At which biaxial strain in the (100) plane does the mean nearest-neighbour distance of HfSiSe (P4/nmm) reach 2.6760 Å, within 0.0010 Å? We answer this with PBEsol calculations in VASP 6.6.1. The choice is limited to -1, 0, +1 and +2 %, the only settings at which runs can be made.

At +1 %, the first result is 2.6696 Å. The current value is too low. Since stretching a crystal usually moves its atoms apart, we choose +2 %, and the result is 2.6763 Å. That is close enough to 2.6760 Å, so we stop. An interpolation between the runs puts exactly 2.6760 Å at about +1.96 %.